At which share of Ge replaced by P does the lattice parameter b of Ge4Sn (C2/m) reach 4.2310 Å, within 0.0070 Å? Calculations with PBE in CP2K answer this. Runs can only be done at 0, 4.17, 6.25 and 12.5 %. Nothing in between is available.

We start at 12.5 % and obtain 4.3811 Å.

With the first run at an extreme setting giving too high a value, there was only one way to go, and 4.17 % was run next, giving 4.2331 Å.

This lies within the tolerance, and the search ends.